Which biaxial strain in its plane puts the minimum direct gap of PtSnSe2S2 (single layer) at 1.308 eV, allowing 0.005 eV either way? Runs with PBE in GPAW 26.7.0 provide the answer. A separate method, PBEsol, was used to relax the structures first. The calculations could be run only at 0, +1.5, +3 and +4.5 %.

We start at 0 %. The result is 1.212 eV. The first run sat at one end of the range of settings, and its result came out too low. That leaves settings on one side only. The next run, at +3 %, gives 1.294 eV. The change went the right way without arriving. So the next run moves on to +4.5 %. It returns 1.308 eV. This meets the target closely enough, and the search ends.